Which biaxial strain in the (11-20) plane gives GeTe (R3m) a density of 6.485 g/cm³, within 0.008 g/cm³? Calculations with PBEsol in GPAW 26.7.0 settle this. The workflow accepts only -1.5, -1, -0.5 and 0 % as settings, so the answer has to come from this list.

At -0.5 %, the first calculation yields 6.434 g/cm³.

With the value too low, we turn to -1 %, because stretching a crystal usually lowers its density. This run gives 6.485 g/cm³. With this result inside the tolerance, the search is complete.